# Search over biaxial strain in the (001) plane for a target density in TaNbC (P2/m)

We asked at which biaxial strain in the (001) plane the density of TaNbC (P2/m) reaches 11.476 g/cm³, to within 0.010 g/cm³, and answered this with PBEsol calculations in GPAW 26.7.0. Only the settings -1, -0.5, 0, +0.5 and +1 % are accessible in these calculations.

At 0 %, the first calculation yields 11.549 g/cm³. At this point the value is too high. It is known that stretching a crystal usually lowers its density. Following this, we chose +0.5 %, which gives 11.476 g/cm³. This is within the tolerance of the target, and the search ends here.